### Searching crystals of space group C2/m for a target density

Using VASP 6.6.1 with r2SCAN, we go through 14 crystals of space group C2/m, one at a time, to find a density of 6.5 g/cm³ within 0.3 g/cm³. Below, each candidate is listed with its mean atomic mass, which we already know.

```
candidate	mean atomic mass (u)
CdPb3Se4	131
ZrMo5N6	55
CaAs3	66
GeSnTe2	112
Co3NiSi8	38
WMo2N3	70
ZrTaN2	75
Ti7C2N5	31
Mg2Sb2O7	37
ZrTi6N7	34
Sr2ZrHfO6	54
GaAlSb2	85
Hf5TiN6	85
Ta10NbV	163
```

For crystals of space group C2/m, earlier results suggest a simple guide: a higher mean atomic mass usually comes with a higher density.

1. The search begins with GaAlSb2, which gives 6.1 g/cm³.
2. The value falls short, so we look for a higher mean atomic mass. GeSnTe2 has 112 u and gives 6.3 g/cm³.

This is close enough, so the search ends with this crystal after two runs.